For MgAg (CsCl type), we ask which share of Mg replaced by Li gives a heat capacity at 300 K of 24.3 J/(K·mol of atoms), with a tolerance of 0.1 J/(K·mol of atoms), and answer it with PET-OMAD-S runs in UPET 0.3.1. Runs can be performed at 0, 33.3, 66.7 and 100 %, but not at any intermediate setting.

At 100 %, the first result is 23.6 J/(K·mol of atoms). Starting from an extreme setting, the first result came out too low. This leaves the settings on one side only, and the next run, with 33.3 %, yields 24.3 J/(K·mol of atoms). This matches the target of 24.3 J/(K·mol of atoms) within the tolerance, so the search ends.